**Which of the crystals that contain gold has the wanted formation energy**

Search among 9 crystals that contain gold for one with a formation energy of −0.168 eV/atom, with a tolerance of 0.030 eV/atom. The formation energy of each candidate is calculated in turn, with PBE in CP2K. For guidance, the table gives the known mean atomic mass of every candidate.

```
candidate	structure	mean atomic mass (u)
Ag2AuSn	Pm	133
Cd3Ni3Au2	Pmmm	113
Cs2AgAuO2	Amm2	100
BaYAu2O5	P4/mmm	78
AuHgPb8	C222	206
InAu2Sb	P2_1/m	158
InAuSn2	Heusler	137
AuPt	P4/mmm	196
Zn6AgAu	R-3m	87
```

Within crystals that contain gold, earlier results mostly pair a higher mean atomic mass with a higher formation energy. The selection follows this. The search starts with InAuSn2, whose formation energy comes out at 0.061 eV/atom. Too high. Next is Cd3Ni3Au2, which has a lower mean atomic mass (113 u), giving 0.011 eV/atom. The result lies above the target, so the search moves to a lower mean atomic mass. Cs2AgAuO2, at 100 u, gives −0.789 eV/atom. All three runs are done, and the search stops without a crystal that meets the target of −0.168 eV/atom. By the rule we followed and the values in hand, the mean atomic mass should lie between 100 u and 113 u. Among the candidates not yet tried, none lies there. Best so far: Cd3Ni3Au2, with 0.011 eV/atom.